The biaxial strain in the (001) plane at which the minimum optical phonon frequency of AlP (zinc blende) reaches 423 cm⁻¹, within 1 cm⁻¹, is determined from calculations with PET-OMat-S in UPET 0.3.1. The settings accessible to the calculations are restricted to -1.6, -0.8, +0.8 and +1.6 %.

At −1.6 %, a value of 434 cm⁻¹ is obtained. A value that was too high was obtained at the extreme setting used first, so that only one side of the range was left to be searched. The calculation with +0.8 % gave 422 cm⁻¹. Since the deviation from 423 cm⁻¹ is within the tolerance, this setting was accepted and the search was terminated after two runs. By interpolating between the calculated points, a setting of about +0.600 % is estimated for a value of exactly 423 cm⁻¹.